Selecting from films with (001) faces that contain oxygen by electron affinity

The question here is which of the 12 films with (001) faces that contain oxygen comes to an electron affinity of 2.136 eV, to within 0.100 eV. Calculations are done one candidate at a time, with PBE in Quantum ESPRESSO.

Earlier calculations give the following values of band gap for the candidates:

<table>
<tr><th>candidate</th><th>crystal structure</th><th>film</th><th>band gap (eV)</th></tr>
<tr><td>MgO(001)</td><td>Pm-3n</td><td>9.4 Å</td><td>0.68</td></tr>
<tr><td>ZnSn2O5(001)</td><td>Cmcm</td><td>15.6 Å</td><td>0.71</td></tr>
<tr><td>TiO2(001)</td><td>Pnma</td><td>13.6 Å</td><td>2.47</td></tr>
<tr><td>HfGeO4(001)</td><td>I4_1/a</td><td>7.9 Å</td><td>3.41</td></tr>
<tr><td>Ba2HfO4(001)</td><td>I4/mmm</td><td>20.4 Å</td><td>2.78</td></tr>
<tr><td>Mg4ZnO5(001)</td><td>Immm</td><td>22.6 Å</td><td>1.86</td></tr>
<tr><td>ZrO2(001)</td><td>P4_2/mnm</td><td>8.2 Å</td><td>2.99</td></tr>
<tr><td>GeSnO4(001)</td><td>P2_1/c</td><td>10.3 Å</td><td>1.04</td></tr>
<tr><td>LuScO3(001)</td><td>C2/m</td><td>5.9 Å</td><td>3.76</td></tr>
<tr><td>ScGaO3(001)</td><td>C2/m</td><td>5.9 Å</td><td>2.66</td></tr>
<tr><td>Al2Ga2SiO8(001)</td><td>C2/m</td><td>22.5 Å</td><td>1.74</td></tr>
<tr><td>NbInO4(001)</td><td>P2/c</td><td>5.2 Å</td><td>2.53</td></tr>
</table>

Earlier results for films with (001) faces that contain oxygen show that those with a larger band gap mostly have a smaller electron affinity, and this guided the choice of candidates.

1. NbInO4(001) is calculated first and gives 4.408 eV.
2. Too high. Moving to a larger band gap, the search takes LuScO3(001), at 3.76 eV, which returns 2.226 eV.

This crystal meets the target within the tolerance, and the search finished after two runs.